Target: an in-plane stress of −3.9 GPa for ScAlO3 (R3c), within 0.8 GPa. The setting varied is biaxial strain in the (0001) plane, and each run is carried out with PET-MAD-S 1.6 in UPET 0.3.1. Calculations can be carried out only at -1.6, -0.8, +0.8 and +1.6 %, so any answer is restricted to these settings.

The search begins with a run at −1.6 %. The result is −8.4 GPa. Because more stretching needs more tensile stress and the current value is too low, the workflow selects +0.8 % as the next setting. It returns 3.9 GPa. A linear estimate from the last two results puts the target at roughly −0.72 %, so the next run is at −0.8 %. It gives −4.1 GPa. This lies within the tolerance, so the search ends.